At which strain along [001] under uniaxial stress does the volume per atom of Ca3Pb (Cu3Au type) come to 31.02 Å³, within 0.03 Å³? I tried to answer this with PBEsol calculations in VASP. I could only run the calculations at -1.6, -0.8, 0, +0.8 and +1.6 %, so the answer has to come from those settings.

I began with 0 %, which gives 31.15 Å³. So far the value was too high. It is well established that stretching a crystal usually gives it more volume, so the next setting to try was −1.6 %, and it gave 30.92 Å³. The linear estimate from the last two runs is about −0.90 %. The nearest setting I can use is −0.8 %, which gives 31.03 Å³. That result lies within the tolerance, so three runs were all it took.